Screening crystals that contain gallium by band gap

We look for a crystal with a band gap of 2.646 eV, give or take 0.090 eV, among 16 crystals that contain gallium. Each candidate is calculated in turn with PBE in Quantum ESPRESSO 7.5. Each candidate's mean atomic mass is already available and is shown in the table.

| candidate | structure | mean atomic mass (u) |
|---|---|---|
| AlGa4Sb4N | Cm | 81 |
| AlGa5PN5 | Cm | 40 |
| ScGaIn2O6 | R-3 | 44 |
| Ga3Ge2BiS8 | C222 | 59 |
| Ga3AlN4 | P3m1 | 37 |
| Nb3Ga2 | P4/mbm | 84 |
| Ga4Sb2AsP | Cm | 79 |
| CsGaTeSe | Fmmm | 102 |
| GaBiO3 | cubic perovskite | 65 |
| Ga5Sb4As | I-4m2 | 91 |
| Al2GaBN4 | Pmm2 | 24 |
| ScZnGaO4 | R3m | 35 |
| ZnGaHgBi2 | P2/m | 151 |
| ScAlGa2N4 | Cm | 33 |
| Ga4N3F3 | C2 | 38 |
| GaInN2 | Pm | 53 |

In crystals that contain gallium, as earlier results show, the band gap mostly decreases as the mean atomic mass becomes higher. This served as our guide in the search.

First we calculate Ga3Ge2BiS8 and obtain 0.000 eV.

The last result falls short, so we go to ScAlGa2N4, where the mean atomic mass is lower (33 u). The calculation gives 1.507 eV.

To bring the value up, we take Al2GaBN4, which has a lower mean atomic mass (24 u). This gives 2.682 eV.

With 2.682 eV, Al2GaBN4 is within tolerance, so it is the answer. In total we needed three runs.